Using CP2K 2026.2 at the LDA level, we looked for a crystal among 14 crystals that contain aluminium whose band gap is 0.42 eV, within 0.10 eV, one calculation at a time. Before the calculations, the structures were relaxed using rVV10. Known values of the mean atomic mass for the candidates are as follows.

```json
[
  {"candidate": "Al4B4PN7 (Pm)", "mean atomic mass (u)": 18},
  {"candidate": "AlB3N4 (R3m)", "mean atomic mass (u)": 14},
  {"candidate": "AlB3P2N2 (Pmm2)", "mean atomic mass (u)": 19},
  {"candidate": "Al2Ge2Se5 (P-3m1)", "mean atomic mass (u)": 66},
  {"candidate": "AlB3N4 (C2/m)", "mean atomic mass (u)": 14},
  {"candidate": "Al4Ga2As3I3 (Cm)", "mean atomic mass (u)": 71},
  {"candidate": "AlB2Sb3 (Amm2)", "mean atomic mass (u)": 69},
  {"candidate": "AlB2P3 (Amm2)", "mean atomic mass (u)": 24},
  {"candidate": "AlB2N3 (Amm2)", "mean atomic mass (u)": 15},
  {"candidate": "Al2Ge2S5 (P-3m1)", "mean atomic mass (u)": 40},
  {"candidate": "MnAlCl2O2 (Pmm2)", "mean atomic mass (u)": 31},
  {"candidate": "AlB3P4 (Amm2)", "mean atomic mass (u)": 23},
  {"candidate": "AlBN2 (Amm2)", "mean atomic mass (u)": 16},
  {"candidate": "AlGa2B2N5 (Imm2)", "mean atomic mass (u)": 26}
]
```

The choice is guided by earlier results for crystals that contain aluminium: in these, a higher mean atomic mass usually comes with a smaller band gap.

The first candidate is MnAlCl2O2, with a band gap of 0.00 eV. The result is below the target, so we moved to AlB3P4, whose mean atomic mass is lower at 23 u. It gives 0.42 eV. This crystal matches the target of 0.42 eV, and the search stops.